Among 11 films with (10-10) faces, the goal is a density of states near the Fermi level of 1.797 states/eV per atom, within 0.030 states/eV per atom. Candidates are calculated individually with r2SCAN using the unnamed code.

The mean nearest-neighbour distance values below come from earlier calculations, one for each candidate.

| candidate | crystal structure | film | mean nearest-neighbour distance (Å) |
|---|---|---|---|
| NbC(10-10) | NiAs type | 5.4 Å | 2.1449 |
| Y(10-10) | hcp | 15.6 Å | 3.5128 |
| ZrN(10-10) | NiAs type | 5.5 Å | 2.2022 |
| ZrO(10-10) | P-62m | 7.6 Å | 2.1838 |
| Ti3Mo3As2N4(10-10) | – | 7 Å, As at the surface | 2.1711 |
| Ru(10-10) | hcp | 14.0 Å | 2.6228 |
| Ta2NbC3(10-10) | P-3m1 | 8.2 Å | 2.0814 |
| MgGa3Ni4(10-10) | R-3m | 3.6 Å | 2.3639 |
| Ta2AlC(10-10) | P6_3/mmc | 8.0 Å | 2.2792 |
| La2Sn(10-10) | P6_3/mmc | 19.7 Å | 3.1566 |
| Li2Ga4PtRh(10-10) | R-3m | 5.0 Å | 2.5417 |

In films with (10-10) faces, the mean nearest-neighbour distance and density of states near the Fermi level have tended to move together in earlier results: a larger mean nearest-neighbour distance mostly means a higher density of states near the Fermi level. That guides the search.

1. Starting with Ti3Mo3As2N4(10-10), the calculated density of states near the Fermi level is 0.601 states/eV per atom.
2. This is too low. Going to a larger mean nearest-neighbour distance leads to Y(10-10), at 3.5128 Å, which gives 1.782 states/eV per atom.

With this result the crystal counts as a match for 1.797 states/eV per atom, and no further candidates need to be checked.